At which pressure does the mean nearest-neighbour distance of TaAlRu2 (Heusler) come to 2.622 Å, within 0.002 Å? We find out with MS2 in VASP 6.6.1. Only a fixed set of settings is available: 0, 5, 10 and 15 GPa.

The search starts at 0 GPa, with a result of 2.653 Å. Here pressure usually brings the atoms closer together. Our result is too high, so 10 GPa is the sensible next step. It yields 2.622 Å. This lies within the tolerance of the target, so the search ends.